For HfTi3O8 (P2), the volume per atom is to reach 10.64 Å³, within 0.01 Å³. The strain along [001] under uniaxial stress needed for this is found with PBEsol calculations in Quantum ESPRESSO. Runs are available only at -2, -1, 0, +1 and +2 %.

The first run, at +2 %, gives 10.72 Å³.

So far the value is too high. It is known that stretching a crystal usually gives it more volume. The search therefore moves to 0 %, which gives 10.64 Å³. With 10.64 Å³ at 0 %, the target of 10.64 Å³ is reached.